Screening crystals that contain copper for a target maximum zone-centre phonon frequency without LO shift

Which of 15 crystals that contain copper has a maximum zone-centre phonon frequency without LO shift of 170.84 cm⁻¹, within 2.00 cm⁻¹? We calculated the maximum zone-centre phonon frequency without LO shift with MEAM in LAMMPS, one candidate at a time.

The mean nearest-neighbour distance of each candidate, known from earlier calculations, is listed in the following table.

```
candidate   structure  mean nearest-neighbour distance (Å)
Co2Cu           P-3m1                                 2.50
CuPt           P4/mmm                                 2.65
CoCu3            Pmmm                                 2.53
Cu4Pt            Immm                                 2.56
Co2Cu       CdI2 type                                 2.50
Ni3Cu4           C2/m                                 2.51
CoCu3            Cmcm                                 2.53
CuPt             R-3m                                 2.67
Cu4Pd            I4/m                                 2.56
Cu6Pt            C2/m                                 2.55
CuPt3            Pmmm                                 2.71
CoCu3      Cu3Au type                                 2.56
Cu3Pt      Cu3Au type                                 2.62
NiCu6            C2/m                                 2.53
Cu3Pt2           R-3m                                 2.60
```

Earlier results for crystals that contain copper show that those with a larger mean nearest-neighbour distance mostly have a lower maximum zone-centre phonon frequency without LO shift. This trend was used to guide the choice among the candidates.

1. The first candidate, Co2Cu (CdI2 type), gives a maximum zone-centre phonon frequency without LO shift of 246.26 cm⁻¹.
2. With the value above the target, the search moved to CuPt (R-3m), a crystal with a larger mean nearest-neighbour distance (2.67 Å), which gives 169.52 cm⁻¹.

As this value matches the target within the tolerance, the search ends with this crystal, after two runs in total.